Target for this series: a density of 2.93 g/cm³ for Al (fcc), within 0.02 g/cm³, by adjusting the pressure. Calculations are done with r2SCAN in GPAW. It should be recorded that runs were possible at 0, 4, 8, 12 and 16 GPa and at no other settings.

At 0 GPa, the result was 2.81 g/cm³. It is known that pressure raises the density. As the present value is too low, the search moved to 4 GPa, which gave 2.92 g/cm³. The result agrees with the target of 2.93 g/cm³ within the tolerance, so no further runs are needed. The search took two runs.